The aim is to find the strain along [001] under uniaxial stress at which the transverse strain of Al2CoRu (P4/mmm) reaches −0.9 %, to within 0.1 %. This is answered with PBE calculations in VASP 6.6.1. Runs may be carried out at -3, -1.5, +1.5 and +3 %, and at no other settings.

At −3 %, the starting point, the result is 0.9 %. The value so far is too high. Since a crystal that is stretched in one direction usually shrinks across it, the next setting lies on the side this indicates, and +1.5 % gives −0.5 %. The last two points, joined by a straight line, meet the target at around +2.8 %. Taking the nearest available setting, +3 %, the result is −0.9 %. This falls within tolerance, so the search is complete after three runs.

All runs discussed in this section are collected in the table below, in chronological order.

\begin{tabular}{lr}
\hline
strain (\%) & transverse strain (\%) \\
\hline
-3 & 0.9 \\
1.5 & -0.5 \\
3 & -0.9 \\
\hline
\end{tabular}